# Cadmium-doped crystals selected by maximum gap near the Fermi level

Among 9 cadmium-doped crystals, one with a maximum gap near the Fermi level of 3.0 eV within 0.1 eV is sought. Candidates are calculated one after another using PBE in VASP 6.6.1.

Values of distance to the site's neighbours for the candidates, obtained in earlier calculations, are collected in the table below.

```
candidate   crystal structure                                                             defect  mean distance to neighbours (Å)
Zn2SeS                  P-4m2                                         Cd-doped, cell of 32 atoms                           2.5403
AlGaCu2S4                 I-4                                         Cd-doped, cell of 32 atoms                           2.5066
AlGa3In4N8                 Pm                                         Cd-doped, cell of 32 atoms                           2.2429
TlPt2S3                 P-3m1                                         Cd-doped, cell of 36 atoms                           2.9713
AgCl                     R-3m  Cd-doped, −3% biaxial strain in the (111) plane, cell of 32 atoms                           2.7010
AlAuO2               P6_3/mmc                                         Cd-doped, cell of 32 atoms                           2.1886
LiNbO3                    R3c                                         Cd-doped, cell of 40 atoms                           2.3545
BaLaGaO4           P2_12_12_1                                         Cd-doped, cell of 28 atoms                           2.1665
Al2O3                     R3m                                         Cd-doped, cell of 35 atoms                           2.1148
```

For cadmium-doped crystals, previous results show a smaller maximum gap near the Fermi level in most cases where the distance to the site's neighbours is larger. This relation directs the search.

1. The first candidate is Cd-doped Zn2SeS, with a maximum gap near the Fermi level of 1.4 eV.
2. This is too low, so a crystal with a smaller distance to the site's neighbours is taken next: Cd-doped AlAuO2, whose distance to the site's neighbours is 2.1886 Å. It gives 0.8 eV.
3. Against the expected trend, Cd-doped AlAuO2 gives a result further from the target. The distance to the site's neighbours is evidently not the only factor, and the search goes on. As the result falls short of the target, the next candidate has a smaller distance to the site's neighbours. This is Cd-doped Al2O3, at 2.1148 Å, which gives 3.4 eV.
4. A linear estimate from the last two results puts the target near a distance to the site's neighbours of 2.1262 Å. The nearest remaining candidate is Cd-doped BaLaGaO4, at 2.1665 Å, which yields 3.1 eV.

This meets the target: Cd-doped BaLaGaO4 gives 3.1 eV. The search took four runs.